Which of 15 films with (100) faces that contain antimony has an ionisation energy of 4.87 eV, within 0.03 eV? We calculated the ionisation energy with r2SCAN in VASP 6.6.1, one candidate at a time.

The table below lists the mean nearest-neighbour distance of each candidate from earlier calculations.

<table>
<tr><th>candidate</th><th>crystal structure</th><th>film</th><th>mean nearest-neighbour distance (Å)</th></tr>
<tr><td>GaIn2SbAs2(100)</td><td>Imm2</td><td>8.6 Å</td><td>2.5480</td></tr>
<tr><td>Al4InSb4P(100)</td><td>I-4</td><td>19.2 Å</td><td>2.5688</td></tr>
<tr><td>Al2Ga3Sb5(100)</td><td>Imm2</td><td>4.3 Å</td><td>2.6094</td></tr>
<tr><td>AlGa2Sb3(100)</td><td>I-4m2</td><td>8.8 Å</td><td>2.6502</td></tr>
<tr><td>NaZnSb(100)</td><td>P4/nmm</td><td>8.8 Å</td><td>2.8200</td></tr>
<tr><td>Al2InSb3(100)</td><td>Imm2</td><td>8.9 Å</td><td>2.6906</td></tr>
<tr><td>Ga3In2Sb5(100)</td><td>Imm2</td><td>6.7 Å</td><td>2.6897</td></tr>
<tr><td>Ga3Sb2As(100)</td><td>I-4m2</td><td>4.2 Å</td><td>2.5128</td></tr>
<tr><td>Al4GaSb5(100)</td><td>Imm2</td><td>6.5 Å</td><td>2.6619</td></tr>
<tr><td>Ga3Sb2P(100)</td><td>Imm2</td><td>6.2 Å</td><td>2.4505</td></tr>
<tr><td>Ga2InSb3(100)</td><td>I-4m2</td><td>4.4 Å</td><td>2.6477</td></tr>
<tr><td>Al2GaSb2As(100)</td><td>Imm2</td><td>4.3 Å</td><td>2.4794</td></tr>
<tr><td>NaMgSb(100)</td><td>P4/nmm</td><td>11.5 Å</td><td>2.9232</td></tr>
<tr><td>In3Sb2As(100)</td><td>I-4m2</td><td>6.8 Å</td><td>2.7447</td></tr>
<tr><td>Al2InSbAs2(100)</td><td>Imm2</td><td>8.4 Å</td><td>2.5067</td></tr>
</table>

Among films with (100) faces that contain antimony, a larger mean nearest-neighbour distance mostly goes with a lower ionisation energy, according to earlier results. This trend guided the search. We began with Al2GaSb2As(100), which gives 5.45 eV. To lower the result, we chose AlGa2Sb3(100), whose mean nearest-neighbour distance is larger (2.6502 Å). This gives 4.88 eV. This crystal meets the target of 4.87 eV, and the search ends.